At which share of Pb replaced by Sn does the lattice parameter a of Pb3O4 (P4_2/mbc) reach 8.69 Å, within 0.01 Å? Calculations with PBEsol in VASP answer this. Calculations are available only at the following settings: 0, 16.7, 66.7, 75 and 100 %.

The first run, at 66.7 %, gives 8.72 Å. The value is above the target, but the direction is not yet known, so we try 0 %. This gives 8.83 Å.

Drawing a straight line through the last two results puts the target near 84.9 %. At the nearest setting, 75 %, the result is 8.69 Å. With this value inside the tolerance, no further runs are needed.

All runs from this section are collected in the following table in the order they were carried out.

```
share replaced (%)  a (Å)
66.7                 8.72
0                    8.83
75                   8.69
```